Among 15 crystals that contain aluminium, the task is to find one with an effective electron mass of 0.22 mₑ, within 0.04 mₑ. The effective electron mass is calculated with WC in Quantum ESPRESSO, one candidate at a time. The structures used here come from an earlier relaxation with PBE. Earlier calculations give the minimum direct gap of each candidate, as listed below.

```
candidate         structure  minimum direct gap (eV)
Y2Al3BN6               P3m1                    1.680
AlGa2InO6                Cm                    1.645
AlTlH4                 C2/c                    1.392
AlGa2AsP2              P3m1                    1.066
Al2SbAs               P-4m2                    1.029
La2ScAlO6            P4/mmm                    2.904
AlIn2AsP2              P3m1                    0.398
Sc2Al3BN6              P3m1                    2.181
Al4SbP3                Amm2                    0.443
HfAl2PbO6              Imm2                    3.324
Al4AsP3                Amm2                    1.333
YAlO3                  R-3c                    5.031
AlGaBN3                P3m1                    3.104
LaAlO3     cubic perovskite                    3.514
Al2O3                  C2/m                    4.571
```

In earlier results for crystals that contain aluminium, the minimum direct gap and the effective electron mass mostly rise together, so that a larger minimum direct gap tends to mean a larger effective electron mass. The candidates are picked with this in mind.

The first candidate is Al2SbAs, and its effective electron mass comes out at 0.09 mₑ. The result is below the target. We therefore move to a crystal with a larger minimum direct gap, namely AlGa2InO6 (1.645 eV), which gives 0.24 mₑ. This crystal meets the requirement, and the search ends here.